Finding the share of Bi replaced by Sb that gives MgBi2O6 (P4_2/mnm) a chosen lattice parameter c

The aim is to find the share of Bi replaced by Sb giving MgBi2O6 (P4_2/mnm) a lattice parameter c of 9.72 Å, accurate to 0.03 Å. Each run is an r2SCAN+D3(BJ) calculation in the unnamed code. Any answer must be taken from the settings that can actually be run, which are 0, 25, 50, 75 and 100 %.

At 75 %, the first value obtained is 9.38 Å. That falls short of the target. To find out which way to go, we add a run at 25 %, and it gives 9.63 Å. A straight line through the last two runs reaches the target at about 7 %. The nearest available setting is 0 %, which gives 9.74 Å. This meets the target of 9.72 Å within the tolerance, so no further runs are needed.